Here we have 14 crystals that contain tungsten, and we want the one whose elastic constant C11 is 87.39 GPa, give or take 8.00 GPa. The elastic constant C11 of each candidate gets calculated with PET-OMat-S in UPET 0.3.1, one after the other. So we start from what earlier calculations give for the mean nearest-neighbour distance of each candidate:

```
candidate   structure  mean nearest-neighbour distance (Å)
TaNbW2           P4mm                                 2.79
PtW2Ge5        P4/mmm                                 2.78
Pd7W            Fm-3m                                 2.78
CrWO6          P4/mmm                                 1.90
W3MoN4           P3m1                                 2.01
TiAlWC          P-3m1                                 2.29
Hf2W2C3          R-3m                                 2.20
NiW2           I4/mmm                                 2.67
ZrHf2W3N6         P-6                                 2.08
TiW2CN2         P-6m2                                 2.17
TiWN           I4_1md                                 2.04
WMo3Si4Ge4       I4mm                                 2.64
V3Ga2WC2         P3m1                                 2.21
MnW            P4/mmm                                 2.60
```

We can lean on earlier results here. For crystals that contain tungsten, a larger mean nearest-neighbour distance mostly comes with a lower elastic constant C11.

First up is V3Ga2WC2, at 311.42 GPa. The value is too high. A crystal with a larger mean nearest-neighbour distance is taken next, PtW2Ge5 (2.78 Å), and gives 83.75 GPa. So this is the crystal we were looking for.